Here I look among 12 crystals of space group Imm2 for one with a volume per atom of 13.42 Å³ within 0.80 Å³, calculating each candidate in turn with r2SCAN in VASP 6.6.1.

For every candidate the mean atomic mass is known beforehand:

```
candidate	mean atomic mass (u)
SiGeO4	27.45
B3As2P	35.54
ZnHg2Te3	141.56
Ta2NbN3	82.80
P3N5	20.37
Ga2Te3	104.45
Sc2GeTe2S2	68.84
ScGa2InSe6	77.30
Zn2Hg3Te4Se	132.19
Ga2BSb2As	78.12
BiSb3Te4Se2	124.26
Cd2SiH2O5	33.49
```

Earlier results for crystals of space group Imm2 show that those with a higher mean atomic mass mostly have a larger volume per atom. I use this to choose the next candidate.

My first choice is Zn2Hg3Te4Se, which gives 31.42 Å³. To bring the value down I need a lower mean atomic mass, so I calculate B3As2P (35.54 u) and find 12.98 Å³. This crystal is the answer, and I need no further candidates.